### Selecting a crystal by minimum direct gap from crystals of space group I-4m2

Candidates come from a set of 12 crystals of space group I-4m2, and GLLB-SC calculations in GPAW give the minimum direct gap of each in turn until one reaches 1.76 eV, within 0.20 eV. The crystal structures come from a prior relaxation with PBEsol. Below, each candidate appears with its known mean atomic mass.

```
candidate  mean atomic mass (u)
Hf2TiSiO8                 46.74
ZnCd2SeS2                 72.22
GeSnO4                    42.56
Al2GaSb3                  81.49
MgCd2Te3                 105.32
Al2GaN3                   27.62
Zn2CdS3                   56.56
Al2GaAs3                  58.08
Al2GaP3                   36.10
AlB2Sb3                   68.98
Si2Ge3Sn                  65.46
AlIn2Sb3                 103.65
```

The choice follows a trend in earlier results for crystals of space group I-4m2: where the mean atomic mass is higher, the minimum direct gap is mostly smaller.

First, we calculate Al2GaN3 and obtain 5.09 eV. Since the value is too high, the next choice is ZnCd2SeS2, with a higher mean atomic mass of 72.22 u. The calculation returns 2.16 eV. A straight line through the last two results puts the target at a mean atomic mass of about 78.31 u. Of the remaining candidates, Al2GaSb3 comes nearest (81.49 u) and gives 1.29 eV. After three runs, the search stops without a crystal that meets the target of 1.76 eV. The trend in the results and the guiding rule point to mean atomic mass between 72.22 u and 81.49 u. No remaining candidate lies in that interval. ZnCd2SeS2 comes closest, with 2.16 eV.